Which of 10 crystals of space group P-62m that contain titanium has a shear modulus of 48.32 GPa, within 0.90 GPa? Candidates are calculated one after another with PBEsol in the unnamed plane-wave code. The table below lists the formation energy of every candidate, as obtained in earlier calculations.

| candidate | formation energy (eV/atom) |
|---|---|
| HfTiSi | -0.813 |
| Zr3Ti3SiGe2 | -0.853 |
| TiNiGe | -0.720 |
| ZrTiSi | -0.858 |
| ScTi5 | 0.026 |
| Ti3In3Ir2 | -0.545 |
| TiWGe | -0.313 |
| TiMoGe | -0.459 |
| TiTaGe | -0.537 |
| ZrTiGe | -0.826 |

Among crystals of space group P-62m that contain titanium, a higher formation energy has mostly been found together with a lower shear modulus in earlier calculations, and the search is guided accordingly.

1. The first candidate is ZrTiGe, with a shear modulus of 83.89 GPa.
2. This is too high, so a crystal with a higher formation energy is taken next: ScTi5, with 0.026 eV/atom. It gives 48.65 GPa.

This crystal is therefore the one that was sought, and the search ends.